## Search for a given band gap among crystals that contain cadmium

Calculations with r2SCAN in GPAW 26.7.0, done one candidate at a time, are used to find which of 12 crystals that contain cadmium has a band gap of 1.60 eV within 0.06 eV.

From earlier calculations, the formation energy of every candidate is already known:

```
candidate,formation energy (eV/atom)
Ga2CdS4 (Ama2),-0.807
ZnCd3TeSe2S (Cm),-0.716
Zn3CdTe4 (P-43m),-0.560
CdAuSn (P6_3/mmc),0.023
LiCdH2 (P4/mmm),0.079
CdCu2SnSe4 (Aem2),-0.383
AlInCdTe2S2 (C2),-0.750
CdSiB4 (Pmmm),0.607
Cd2Pb3Te4Se (Cm),-0.476
Al5Cd3 (P2/m),0.182
Mg3Zn2CdTe6 (Cm),-0.798
MgZn2CdO4 (P1),-1.771
```

Earlier results for crystals that contain cadmium show that those with a higher formation energy mostly have a smaller band gap. This guides the choice among the candidates. A first calculation, for Mg3Zn2CdTe6, yields 2.11 eV. Too high a value calls for a higher formation energy. The candidate CdCu2SnSe4, with -0.383 eV/atom, is calculated next and gives 0.00 eV. A straight line through the last two results puts the target at a formation energy of about -0.698 eV/atom. Of the remaining candidates, ZnCd3TeSe2S comes nearest (-0.716 eV/atom) and gives 1.04 eV. Since the result falls short of the target, AlInCdTe2S2 follows, its formation energy being lower at -0.750 eV/atom. The result is 1.59 eV. With this result, the crystal sought has been found, and the search stops after four runs.